The task is to find the pressure at which AlBiO3 (R3m) has a density of 8.24 g/cm³, within 0.02 g/cm³. Calculations with PBE in SIESTA provide the answer. You can run the calculation only at 0, 2.5, 5 and 7.5 GPa.

Run one uses 2.5 GPa and returns 8.41 g/cm³. So far the result is too high. We know that pressure raises the density. This tells us which side to search, and the next run uses 0 GPa, which gives 8.25 g/cm³. At 0 GPa the result, 8.25 g/cm³, lies within the tolerance. This takes two runs in total.